Our goal is a crystal with a transverse speed of sound of 4.1 km/s, within 0.1 km/s, among 8 crystals of space group P4/mmm that contain oxygen. With PBE in VASP, we calculate one candidate at a time until we find one. Before starting, we gather the volume per atom of each candidate from earlier calculations in the following table.

```
candidate   volume per atom (Å³)
Rb2Sn2O5                    17.0
CaTiTeO2                    18.3
Ba2TaGaO6                   13.7
SrHfAl2O6                   10.2
Ba2ZnHgO4                   19.3
NaCuO                       14.7
Ba2Sn3PbO9                  14.4
Li6BrClO2                   12.2
```

We can guide the search with a trend seen in earlier results for crystals of space group P4/mmm that contain oxygen: where the volume per atom is larger, the transverse speed of sound is mostly lower.

1. The calculation for Rb2Sn2O5, our first candidate, yields 2.6 km/s.
2. That falls short of the target, so we move to Li6BrClO2, which has a smaller volume per atom of 12.2 Å³. The calculation gives 3.8 km/s.
3. A straight line through the last two results puts the target at a volume per atom of about 11.0 Å³. Nearest remaining: SrHfAl2O6 (10.2 Å³), which gives 4.4 km/s.

No untried candidate has a volume per atom between 10.2 Å³ and 12.2 Å³, which is the range that the results so far and the guiding rule point to for the crystal we are after. The search for a crystal meeting the target of 4.1 km/s therefore finishes after three runs without a match, and the best result remains that of Li6BrClO2, at 3.8 km/s.